The question is at which strain along [110] under uniaxial stress the volume per atom of Ba2SnO4 (I4/mmm) reaches 16.55 Å³, within 0.01 Å³. I answered it with rigid-ion Morse calculations in LAMMPS 22 Jul 2025. Runs are possible only at -1, 0, +1 and +2 %.

Starting at 0 % gives 16.36 Å³.

The value so far is too low. Since stretching a crystal usually gives it more volume, the next run was +2 %, which gave 16.55 Å³.

This lies within the tolerance of the target, which ends the search.